Which of 10 crystals of space group P2_1 has a band gap of 1.4 eV, within 0.2 eV? Each candidate is calculated in turn. The calculations use GLLB-SC in GPAW 26.7.0. The crystal structures were relaxed beforehand with PBEsol.

Each candidate's mean atomic mass is given in the following table.

```
candidate	mean atomic mass (u)
NbInTe2O2	82
AlNO4	17
YTaO4	56
SnSiO4	35
SiGeN2O	29
FePdAs2Se2	78
MgZnSi2N4	25
GeCN2O	26
Mg2SiGeN4	26
Al2GaInSbAs3	73
```

Earlier results cover crystals of space group P2_1. In them, a smaller band gap usually accompanies a higher mean atomic mass. That trend guides which candidate comes next. SiGeN2O is calculated first. Its band gap is 6.1 eV. That is too high. The next candidate has a higher mean atomic mass. It is Al2GaInSbAs3, with a mean atomic mass of 73 u. It gives 1.4 eV. This crystal is the one sought. The search ends.